Target: electronic permittivity of Si3SnC4 (P-43m) equal to 8.01 ± 0.01, varying the pressure. Method: PBEsol, run in VASP 6.6.1. Runs can be performed at 0, 4, 8 and 12 GPa, and at no other setting.

Run 1: at 8 GPa, result 7.92. Too low. With one point the direction is undetermined, so the next run is at 4 GPa: 7.96. From the last two runs a linear estimate gives about -1.0 GPa, so the next run is at 0 GPa, the nearest setting to it. It returns 8.02. The deviation from 8.01 is within the tolerance. The search is complete after three runs.